### The share of Si replaced by Sn that gives SiGe (wurtzite) a chosen transverse speed of sound

At which share of Si replaced by Sn does the transverse speed of sound of SiGe (wurtzite) reach 3.50 km/s? A deviation of 0.07 km/s is allowed. The runs use PET-OMAD-S in UPET. The settings at which a calculation may be performed are restricted to 0, 33.3, 50, 83.3 and 100 %.

A first calculation at 33.3 % gives 2.81 km/s.

This is too low. One run does not show which way to go. So the second run is at 0 %. It gives 3.46 km/s. This is within the tolerance. The search ends here.